**Which biaxial strain in the (001) plane gives RuSi (CsCl type) the wanted strain normal to the plane**

This search looks for the biaxial strain in the (001) plane at which the strain normal to the plane of RuSi (CsCl type) comes to 0.931 %, within 0.090 %, using PBEsol in VASP 6.6.1. We can run calculations only at -1.6, -0.8, +0.8 and +1.6 %.

We start at +0.8 % and obtain −0.438 %. The value so far is too low. Since a crystal that is stretched in a plane usually gets thinner across it, the search moves to −0.8 %, which gives 0.477 %. A straight line through the two latest results meets the target near −1.59 %, so the next run uses −1.6 % and returns 0.976 %. That is within the tolerance, which ends the search after three runs.